Our question is at what share of Nb replaced by Ta the lattice parameter c of NbN (I4_1md) reaches 10.2789 Å, allowing a tolerance of 0.0030 Å. To answer it, we run calculations with r2SCAN in VASP 6.6.1. Only 0, 25, 50, 75 and 100 % are available as settings for the runs, and any answer must be chosen from among them.

Our first calculation, at 0 %, yields 10.3059 Å. Since the first run sat at the edge of the available settings and its value was too high, all remaining candidates lie on one side. Of these, 25 % comes next, and it gives 10.2929 Å. From a linear estimate based on the latest two runs, the target should be reached at about 52 %. We choose 50 % as the nearest setting and obtain 10.2785 Å. This is close enough to 10.2789 Å to count as a match, so no further runs are needed. In total we made three runs.